Goal of this workflow: a volume per atom of 10.9 Å³ (within 0.1 Å³) for ZnSiN2 (P3m1), reached by adjusting the biaxial strain in the (0001) plane. Each run is a vdW-DF-cx calculation in SIESTA 5.4.2. Calculations are possible at -0.75, 0, +0.75 and +1.5 %, and at no other settings.

We start at 0 % and get 10.6 Å³.

So far the value is too low, and stretching a crystal usually gives it more volume. That points to +1.5 % as the next setting, and it gives 10.9 Å³. This is within the tolerance of the target, so the search stops here.